Sought: the share of As replaced by P that brings the lattice parameter a of GaAlAs2 (Cm) to 6.94 Å, within 0.01 Å. Each run uses PBEsol in the unnamed plane-wave code. The available settings are 0, 33.3, 50, 83.3 and 100 %. No other setting can be run.

First, 83.3 %: the run gives 6.73 Å. That is too low, and one run does not show which way to go, so a second run follows at 100 %. It gives 6.68 Å. Drawing a straight line through the last two results puts the target near 13 %. The run at 0 %, the nearest setting, gives 6.94 Å. Since the result is within the tolerance, the search ends.